This workflow searches 11 crystals of three elements for a band gap of 4.25 eV, accepting results within 0.20 eV. Each candidate is calculated in turn with rSCAN in VASP. Structural relaxation was carried out separately, using PBE, before the properties were calculated. The mean atomic mass of each candidate is already known and is listed below.

```
candidate,structure,mean atomic mass (u)
ZrHfN2,C2/m,74.43
ZnGeN2,Pna2_1,41.51
Al3Sb2P,I-4m2,59.24
Mg4Zn3O7,R3m,28.95
AlCuS2,I-42d,38.66
AlGa4Sb5,I-4m2,91.47
CoNi4Cu,Cm,59.54
Zr4C3N,Pm-3m,51.87
CaHfO3,cubic perovskite,53.31
CdZnS2,Pmc2_1,60.48
PbSO4,Pmn2_1,50.54
```

For crystals of three elements, earlier calculations indicate that a smaller band gap mostly accompanies a higher mean atomic mass. The candidates are ranked accordingly.

We begin with AlGa4Sb5, which gives 0.32 eV. Since the value is too low, PbSO4 is tried next because of its lower mean atomic mass of 50.54 u. Its result is 4.48 eV. Drawing a straight line through the two most recent results points to a mean atomic mass near 52.80 u. We therefore try CaHfO3 (53.31 u) and obtain 4.23 eV. As this falls within the tolerance, the search ends with this crystal after three runs.